At which number of layers the band gap of MoSe2 (P6_3/mmc) reaches 1.031 eV, within 0.030 eV, is determined below by a series of r2SCAN+rVV10 calculations in VASP. Before these calculations, all structures were relaxed with PBE+D3(BJ). The available runs are restricted to the settings 1, 2, 3 and 4 layers.

At 1 layer, the first run yields 1.658 eV.

Because the initial run was made at the extreme setting and its value was too high, the search could continue in one direction only. At 2 layers the value is 1.217 eV.

The last step brought the result closer without reaching the target. A further step to 4 layers gives 0.957 eV.

The target is bracketed by the runs at 2 layers and 4 layers. The next run, at 3 layers, gives 1.032 eV.

The value is within the tolerance of the target, so the search stops here, after four runs in total.

A record of all runs, in the sequence performed, is given in the table below.

```
layers  band gap (eV)
1               1.658
2               1.217
4               0.957
3               1.032
```